This search looks among 10 films with (100) faces for an electron affinity of 7.731 eV within 0.200 eV. Each candidate is calculated in turn with RPBE in GPAW. These results rest on structures relaxed earlier with PBE.

Earlier calculations already provide band gap for all candidates, summarised in this table.

<table>
<tr><th>candidate</th><th>crystal structure</th><th>film</th><th>band gap (eV)</th></tr>
<tr><td>Ga2O3(100)</td><td>C2/m</td><td>18.2 Å</td><td>2.098</td></tr>
<tr><td>Cs3Na6B3Se2O7(100)</td><td>–</td><td>9 Å, Se at the surface</td><td>1.652</td></tr>
<tr><td>ZnSiN2(100)</td><td>Pna2_1</td><td>7.9 Å</td><td>2.023</td></tr>
<tr><td>SiGeO4(100)</td><td>P2_1</td><td>8.8 Å</td><td>1.484</td></tr>
<tr><td>SnSiO4(100)</td><td>P-42_1m</td><td>9.1 Å</td><td>1.932</td></tr>
<tr><td>Cs3Na6B3S2O7(100)</td><td>–</td><td>9 Å, S at the surface</td><td>1.668</td></tr>
<tr><td>TeO3(100)</td><td>Pnma</td><td>7.9 Å</td><td>0.587</td></tr>
<tr><td>GeSnO4(100)</td><td>Cmmm</td><td>16.3 Å</td><td>0.606</td></tr>
<tr><td>Al3AsP2(100)</td><td>Pmn2_1</td><td>9.9 Å</td><td>1.007</td></tr>
<tr><td>ZnSnO3(100)</td><td>C2/m</td><td>18.9 Å</td><td>0.670</td></tr>
</table>

For films with (100) faces, earlier results indicate that electron affinity mostly falls where band gap is larger. The search uses this to pick candidates. The first candidate is SnSiO4(100), with an electron affinity of 5.318 eV. The value lies below the target. A candidate with a smaller band gap is needed. SiGeO4(100), at 1.484 eV, gives 5.191 eV. The result for SiGeO4(100) moved away from the target, against the rule of thumb, so band gap is not all that counts. The search goes on. Since the result is too low, ZnSnO3(100) is chosen next for its smaller band gap of 0.670 eV, and it gives 5.264 eV. Since the result is too low, TeO3(100) is chosen next for its smaller band gap of 0.587 eV, and it gives 7.709 eV. Here the result is within the tolerance around the target 7.731 eV, so this is the crystal sought.